# Finding the biaxial strain in the (001) plane at which LaSe (rock salt) reaches a set mean nearest-neighbour distance

For LaSe (rock salt) I look for the biaxial strain in the (001) plane that brings the mean nearest-neighbour distance to 3.007 Å, give or take 0.001 Å, using PBEsol in the unnamed plane-wave code. My calculations are restricted to 0, +0.5, +1 and +1.5 %, so the answer has to come from those runs.

The first setting I try is 0 %. Result: 3.010 Å.
With the first run at an end of the range and its value too high, only settings on one side remain. I tried +1 % and got 3.004 Å.
Drawing a straight line through the last two results, I expect the target near +0.50 %. I run the closest setting, +0.5 %, and get 3.007 Å.
That is inside the tolerance, and I need no further runs.